**Which of the crystals that contain fluorine has the wanted minimum direct gap**

Calculations with PBEsol, run in FLEUR, are used here to find which of 8 crystals that contain fluorine has a minimum direct gap of 6.625 eV, within a tolerance of 0.200 eV, testing one candidate at a time. Before these calculations, each structure was relaxed with another method, r2SCAN.

The following table shows the mean atomic mass of each candidate, a property available before the search begins.

| candidate | structure | mean atomic mass (u) |
|---|---|---|
| NaZnF3 | Pnma | 29 |
| YSF | R-3m | 47 |
| BaCdPF | P4/nmm | 75 |
| YSeF | R-3m | 62 |
| K3InF6 | Fm-3m | 35 |
| CaF2 | Pnma | 26 |
| YOF | R-3m | 41 |
| LiF | zinc blende | 13 |

Among crystals that contain fluorine, a higher mean atomic mass has mostly gone together with a smaller minimum direct gap in earlier results, and the search makes use of this. First in line is LiF, with a result of 7.774 eV. This is too high, so the next candidate should have a higher mean atomic mass: NaZnF3, with 29 u. It gives 3.820 eV. This is too low, so the next candidate should have a lower mean atomic mass: CaF2, with 26 u. It gives 7.577 eV. That is where the search ends without a match. Judging by the results so far and the rule that guided the search, the crystal we are after should have a mean atomic mass between 26 u and 29 u, yet none of the candidates not yet tried falls in that range. The closest result, 7.577 eV, came from CaF2.